Using AM05 in VASP 6.6.1, we calculate the band gap of 10 crystals that contain gallium one at a time until one comes to 1.467 eV, within 0.080 eV. Note for reference: the atomic positions and cells were relaxed with PBE before these calculations were run.

The candidates and their known mean atomic masses are as follows.

```
candidate          mean atomic mass (u)
AlGa4Sb3AsP (P1)                  77.71
Ga2In5As3P4 (R3m)                 75.87
Ga2O3 (R-3c)                      37.49
Ga2Co (P4/mmm)                    66.13
Zr3TiAl3Ga (Pm)                   59.03
Al3Ga4P7 (R3m)                    41.19
GaIn2As3 (Imm2)                   87.35
Ga2O3 (C2/m)                      37.49
AlGa2B2P5 (R3m)                   34.29
Al4GaAs5 (Imm2)                   55.23
```

The choice is guided by what earlier results show for crystals that contain gallium, namely that a higher mean atomic mass mostly comes with a smaller band gap. The search begins with Ga2In5As3P4, which gives 0.000 eV. To bring the value up, we pick Al3Ga4P7, whose mean atomic mass of 41.19 u is lower. This yields 1.506 eV. This result is within the tolerance of the target value, so the search stops, having needed two runs.